## Setting the volume per atom of Ti2SeS (Imm2) by variation of biaxial strain in the (100) plane

Target for this series: a volume per atom of 15.93 Å³ for Ti2SeS (Imm2), within 0.03 Å³, by adjusting the biaxial strain in the (100) plane. Calculations are done with PBE in Quantum ESPRESSO. It should be recorded that runs were possible at -1.5, -0.75, 0, +0.75 and +1.5 % and at no other settings.

At 0 %, the result was 16.06 Å³. Given that stretching a crystal usually gives it more volume, a value that is too high indicates on which side the next setting should lie. Accordingly, -1.5 % was chosen and gave 15.78 Å³. According to a linear estimate based on the last two runs, the target lies at about -0.70 %. The nearest possible setting is -0.75 %, and it gave 15.92 Å³. This result falls within the accepted tolerance around the target of 15.93 Å³. No further setting was tested.